Question: at which pressure does the band gap of W4Te3S5 (Pm) reach 0.316 eV, within 0.005 eV? Calculations with LDA in PySCF answer it. Relaxation of the structures was done earlier, with PBE+D3(BJ). Runs are available only at 0, 1, 2, 3 and 4 GPa.

The first run is at 0 GPa. It gives 0.254 eV.

The first run sat at an extreme setting and came out too low. That leaves settings on one side only. 1 GPa is next. It gives 0.284 eV.

The last two runs, joined by a straight line, point to about 2.1 GPa. The closest available setting is 2 GPa, which gives 0.313 eV.

This meets the target of 0.316 eV. No further runs.